# Finding a crystal with a given bulk modulus among crystals with the rock-salt structure

Goal: a bulk modulus of 79.82 GPa, within 9.00 GPa. Candidates: 14 crystals with the rock-salt structure. Method: r2SCAN in the unnamed plane-wave code, one candidate per run.

Earlier calculations give the mean nearest-neighbour distance of each candidate. The table lists them.

```
candidate  mean nearest-neighbour distance (Å)
TaAs                                      2.62
YS                                        2.76
LuSe                                      2.80
LuS                                       2.68
LaS                                       2.94
PbS                                       2.99
BaS                                       3.21
HgS                                       2.76
PbSe                                      3.09
TaN                                       2.20
HfN                                       2.26
ZnS                                       2.53
CeS                                       2.84
TaP                                       2.52
```

The rule for crystals with the rock-salt structure is simple. A larger mean nearest-neighbour distance mostly comes with a lower bulk modulus. So mean nearest-neighbour distance guides the search.

We begin with LuSe and get 93.24 GPa.

This is too high, so we need a larger mean nearest-neighbour distance. CeS has 2.84 Å. Its result is 90.58 GPa.

Above the target. The next candidate, LaS, has a larger mean nearest-neighbour distance of 2.94 Å. It gives 84.51 GPa.

This is the crystal we were looking for.